The question here is which biaxial strain in the (0001) plane gives Cu3BiS3 (R-3) a density of 6.252 g/cm³, within 0.010 g/cm³, and we settled it with PBE calculations in CP2K 2026.2. The available runs are restricted to -1.6, -0.8, 0, +0.8 and +1.6 %, and intermediate settings were not computed.

A first calculation at 0 % yields 6.140 g/cm³. The value so far is too low, and since stretching a crystal usually lowers its density, the next run moved to -0.8 %, which gave 6.201 g/cm³.

A straight line through the last two runs reaches the target at about -1.47 %. The nearest available setting is -1.6 %, which gives 6.255 g/cm³. With this the target of 6.252 g/cm³ is met within the tolerance, and the search is complete.